I looked for the pressure at which the lattice parameter c of BiSbO4 (Cmmm) comes to 3.28 Å, within 0.01 Å, using PBEsol in SIESTA 5.4.2. Settings other than 0, 4, 8 and 12 GPa cannot be run.

The first setting is 4 GPa. The result is 3.30 Å.

The value so far is too high. Since pressure usually shortens the lattice parameters, the next run was 8 GPa, which gave 3.28 Å.

This lies within the tolerance of the target, which ends the search.